The task is to find which of 10 crystals that contain aluminium reaches a bulk modulus of 224.8 GPa ±7.0 GPa. Candidates are run one by one with PBEsol in the unnamed plane-wave code.

Each candidate's formation energy, from earlier calculations:

```
candidate           formation energy (eV/atom)
Al4SeC2S (I-4)                          -0.492
AlRh2Mo (P4/mmm)                        -0.625
Al2AsP (R-3m)                           -0.303
AlGaSbP (Pmm2)                          -0.236
Sc3AlN4 (Pmmm)                          -1.807
Ti6Al5Ga (C2/m)                         -0.433
Al2GaInSb4 (Pmm2)                       -0.100
TaAl2Ru (I-4m2)                         -0.323
Al3Ga2InSb6 (P3m1)                      -0.090
Sc2AlInO6 (R3)                          -2.935
```

The choice uses a trend from earlier results for crystals that contain aluminium: where the formation energy is higher, the bulk modulus is mostly lower.

I started with Al2GaInSb4. Its bulk modulus comes out as 50.4 GPa. As the value fell short of the target, Sc3AlN4, whose formation energy is lower at -1.807 eV/atom, was calculated next and gave 220.0 GPa. This crystal fits, so the search stops.